At which biaxial strain in the (001) plane does the mean nearest-neighbour distance of Ba2HfTiO6 (P4/mmm) reach 2.2122 Å, within 0.0010 Å? Runs with MACE-MPA-0 in MACE 0.3.16 answer this. Only the settings 0, +1, +2 and +3 % are available for calculation, and no values in between can be run.

Starting at +3 %, the result is 2.2168 Å. It is known that stretching a crystal usually moves its atoms apart. Because the current value is too high, the next run used +2 % and obtained 2.2116 Å. That result is within the tolerance, and the search stops after two runs. Interpolating between the runs places exactly 2.2122 Å near +2.12 %.